Locating a crystal with a specified net spin moment per atom among films with (001) faces

Calculations with PBE in GPAW were made, one candidate at a time, to find which of 9 films with (001) faces reached a net spin moment per atom of 0.8 μB, within 0.1 μB. Before the search, the density of states near the Fermi level of every candidate was available from earlier work, and these values were tabulated as follows.

```
candidate         crystal structure                     film  DOS within 0.2 eV of the Fermi level (states/eV per atom)
GaMo4S8(001)                  F-43m                    9.8 Å                                                      0.309
Fe2MoB4(001)                   Immm                   18.9 Å                                                      0.505
Ga2FeCo3As2(001)                  –   9 Å, Fe at the surface                                                      0.806
Fe4B3(001)                     C2/c                   11.2 Å                                                      0.634
Mn2Fe3(001)                       –   7 Å, Mn at the surface                                                      1.016
NiO(001)                  rock salt                   12.6 Å                                                      0.741
Fe4Ni(001)                        –   7 Å, Fe at the surface                                                      1.325
Fe2NiW2(001)                      –    7 Å, W at the surface                                                      1.481
Fe2CoNi2(001)                     –  13 Å, Co at the surface                                                      1.018
```

Previous results for films with (001) faces indicated that the density of states near the Fermi level and the net spin moment per atom mostly rose together, with a higher density of states near the Fermi level usually meaning a larger net spin moment per atom. This informed the selection.

Starting with Mn2Fe3(001), the net spin moment per atom was found to be 2.4 μB. To bring the value down, the search moved to a lower density of states near the Fermi level: GaMo4S8(001), with 0.309 states/eV per atom, gave 0.1 μB. A straight line through the last two results gave about 0.524 states/eV per atom for the density of states near the Fermi level at the target. The candidate left closest to this was Fe2MoB4(001), at 0.505 states/eV per atom, and it gave 0.3 μB. The result was too low. A candidate with a higher density of states near the Fermi level was therefore chosen, NiO(001) at 0.741 states/eV per atom, and it gave 0.8 μB. This crystal therefore matched the target of 0.8 μB, and the search was complete after four runs.